**Finding a crystal with a chosen density among crystals with the rock-salt structure**

Which of these 11 crystals with the rock-salt structure has a density of 5.349 g/cm³, within 0.100 g/cm³? We calculate the density with OFR2 in VASP, one candidate at a time. The table below lists the mean atomic mass of each candidate, which is already known.

```
candidate  mean atomic mass (u)
GaAs                       72.3
BeTe                       68.3
MgSe                       51.6
InSb                      118.3
GaSb                       95.7
GaN                        41.9
AlSb                       74.4
BiTe                      168.3
CdSe                       95.7
CaO                        28.0
GaP                        50.3
```

For crystals with the rock-salt structure, earlier results give a useful rule: the mean atomic mass and the density mostly rise together, so a higher mean atomic mass points to a higher density. We let this guide the search.

We start with BiTe. Its density is 8.534 g/cm³. Too high. We therefore choose AlSb, with a lower mean atomic mass of 74.4 u, and obtain 5.339 g/cm³. This result agrees with 5.349 g/cm³ within the tolerance, and the search ends with this crystal after two runs.